Among 10 crystals that contain oxygen, one is sought whose heat capacity at 300 K is 21.0 J/(K·mol of atoms) within 0.2 J/(K·mol of atoms). Calculations with PET-OMAD-S in UPET are run on one candidate after another.

Earlier calculations give the volume per atom for each candidate:

```
candidate	structure	volume per atom (Å³)
AlCu3Rh2O6	C2/m	11.0
NaCoO2	R-3m	9.3
HfSiO4	I4_1/amd	10.7
CaTiO3	R-3	11.9
Zn2CdO3	I-4m2	13.1
CaHgO2	R-3m	17.0
SiO2	P3_221	12.9
KYO2	R-3m	15.7
YScP2O8	I-4m2	11.2
SrHgO2	R-3m	19.8
```

The choice is guided by earlier results for crystals that contain oxygen. There, crystals with a larger volume per atom mostly had a higher heat capacity at 300 K.

Candidate one is Zn2CdO3, which gives 20.7 J/(K·mol of atoms). The result is too low. We move to CaHgO2, whose volume per atom is larger at 17.0 Å³, and get 21.0 J/(K·mol of atoms). This is the one. No further candidates are needed.